To find the share of In replaced by Ga at which ScIn3O6 (R3) attains an elastic constant C11 of 318.15 GPa, within 3.00 GPa, we performed a series of SevenNet-0 calculations with SevenNet. Since runs are possible only at 0, 33.3, 66.7 and 100 %, the answer is restricted to these values.

The first calculation, at 66.7 %, gives 286.27 GPa. The value is below the target, but a single point cannot reveal which way to move, so a further calculation at 100 % was performed. It gives 319.27 GPa.

This is close enough to the target of 318.15 GPa to fall within the tolerance, which ended the search. Interpolation between the existing runs indicates that exactly 318.15 GPa corresponds to a setting of about 98.9 %.